## Reaching a chosen volume per atom in Ti2NiCu (P2_1/m) by adjusting the strain along [001] under uniaxial stress

Using the unnamed code at the LDA level, we search for the strain along [001] under uniaxial stress that brings the volume per atom of Ti2NiCu (P2_1/m) to 13.03 Å³ within 0.01 Å³. The accessible settings are limited to -0.75, 0, +0.75 and +1.5 %.

We start at 0 % and obtain 12.99 Å³. At this stage the result is too low. It is known that stretching a crystal usually gives it more volume. The search therefore moves to +1.5 %, which yields 13.06 Å³. Next comes +0.75 %, the setting closest to the linear estimate of about +0.86 %. It gives 13.03 Å³. Agreement with the target of 13.03 Å³ is within the tolerance, which concludes the search after three runs.